The question is at which pressure the minimum direct gap of AlGaIn2O6 (R3) reaches 2.606 eV, within 0.020 eV, and RPBE calculations in SIESTA are used to find it. The geometries used here come from an earlier relaxation with PBEsol. Keep in mind that the available settings are limited to 0, 3, 6, 9 and 12 GPa.

A first calculation at 12 GPa comes out at 2.679 eV. The first run used the setting at the very end of the range, and its result was too high, so the search continued with the settings on the only side left, beginning with 6 GPa. It gave 2.522 eV. From a straight line through the last two runs, the target should be met at around 9.2 GPa. The closest setting is 9 GPa, and it gives 2.604 eV. That meets the target within the tolerance, so we can stop here.